To identify which of 15 crystals that contain hafnium reaches an elastic constant C12 of 55 GPa, within 8 GPa, the candidates are calculated in turn with PET-OMat-S in UPET.

The table below lists the mean nearest-neighbour distance of the candidates as known from earlier calculations.

| candidate | mean nearest-neighbour distance (Å) |
|---|---|
| Sr2ZrHfO6 (P4/mmm) | 2.245 |
| HfFe3 (R-3m) | 2.526 |
| HfNb2O6 (P4_2/mnm) | 2.036 |
| ZrHf2W3N6 (P-6) | 2.078 |
| HfMoN2 (P3m1) | 2.233 |
| KLiHfN2 (P-4m2) | 2.246 |
| HfWB (P3m1) | 2.243 |
| HfPdTe4 (P-3m1) | 2.804 |
| HfTaNbN3 (I4mm) | 2.182 |
| Hf2VC3 (I4/mmm) | 2.172 |
| HfVO4 (R-3m) | 2.108 |
| Hf3N4 (Fd-3m) | 2.116 |
| HfWTe8 (P422) | 2.875 |
| Hf2CN (P4/mmm) | 2.295 |
| Zr2HfN3 (I4/mmm) | 2.254 |

It is known from earlier results for crystals that contain hafnium that the elastic constant C12 is mostly lower when the mean nearest-neighbour distance is larger. The search is directed accordingly.

1. The first candidate is Hf3N4, for which an elastic constant C12 of 175 GPa is obtained.
2. The result exceeds the target, and a candidate with a larger mean nearest-neighbour distance is therefore chosen, namely HfFe3 (2.526 Å). It yields 56 GPa.

This crystal is therefore the one sought, and the search is ended.